### Setting the density of BAs (zinc blende) through the biaxial strain in the (001) plane

The aim here is to find the biaxial strain in the (001) plane at which BAs (zinc blende) has a density of 5.372 g/cm³, within 0.010 g/cm³, using GFN1-xTB calculations in tblite. No intermediate settings are available, as runs are limited to 0, +1, +2 and +3 %.

The search begins with a run at +3 %. The result is 5.234 g/cm³. At this point the result is too low. It is known that stretching a crystal usually lowers its density, so the search moves to +2 %, obtaining 5.304 g/cm³. A straight line through the last two runs reaches the target at about +1.0 %. The nearest available setting is +1 %, which gives 5.377 g/cm³. The result is close enough to 5.372 g/cm³, and the search stops here after three runs.